### The formation energy of crystals that contain lutetium compared with a target value

Using PBEsol in VASP, we calculate the formation energy of 11 crystals that contain lutetium one by one until one reaches -0.601 eV/atom, within 0.100 eV/atom. The mean atomic mass of each candidate is already known and is listed in the table below.

| candidate | structure | mean atomic mass (u) |
|---|---|---|
| LaLu2AlO6 | Pmn2_1 | 61.2 |
| Lu4CdPt | F-43m | 167.9 |
| LuBi2 | Cmce | 197.6 |
| LuInN2 | I4_1/amd | 79.5 |
| Na3LuCdSe4 | P-43m | 74.7 |
| K2LuCuI6 | Fm-3m | 107.8 |
| LuPO4 | P2_1/c | 45.0 |
| CaLu2FeO6 | R-3 | 54.2 |
| LuYAg6 | R-3m | 113.9 |
| La3LuS4 | Pm-3m | 90.0 |
| LuYAl2O6 | P3m1 | 41.4 |

For crystals that contain lutetium, previous results suggest a simple guide: where the mean atomic mass is higher, the formation energy is mostly higher as well. The candidates are picked with this in mind.

The first calculation, for LuBi2, gives a formation energy of -0.478 eV/atom.

The value is too high. A lower mean atomic mass should help, so Lu4CdPt (167.9 u) is next. Its result is -0.637 eV/atom.

The result for Lu4CdPt, -0.637 eV/atom, meets the target. In total the search needed two runs.